We're looking among 8 sheets that contain nickel for one with an ionisation energy of 6.5 eV, give or take 0.1 eV. Each candidate is calculated with PBEsol in GPAW, one after the other. From earlier calculations, we already know the mean nearest-neighbour distance of each candidate:

| candidate | mean nearest-neighbour distance (Å) |
|---|---|
| MnNi2Cl6 | 2.38 |
| Zn3NiBr8 | 2.55 |
| NiCl2O8 | 1.51 |
| NiRuF6 | 1.94 |
| CoNi2Cl6 | 2.36 |
| NiBr2 | 2.50 |
| NiRuI6 | 2.62 |
| NiO2 | 1.86 |

So for sheets that contain nickel, the earlier results suggest a rule: when the mean nearest-neighbour distance is larger, the ionisation energy is mostly lower. We use that to pick candidates.

We start with MnNi2Cl6, and its ionisation energy comes out at 5.9 eV. We're under the target, so the next candidate should have a smaller mean nearest-neighbour distance. NiRuF6 has 1.94 Å, and it comes out at 6.9 eV. We're over the target, so the next candidate should have a larger mean nearest-neighbour distance. CoNi2Cl6 has 2.36 Å, and it comes out at 6.2 eV. Think of it as an interval on the number line, from 1.94 Å to 2.36 Å. That's where the mean nearest-neighbour distance ought to be, given the results and the rule behind the search. Every untried candidate lies outside it. The nearest point we actually reached is CoNi2Cl6, at 6.2 eV, so the search ends there.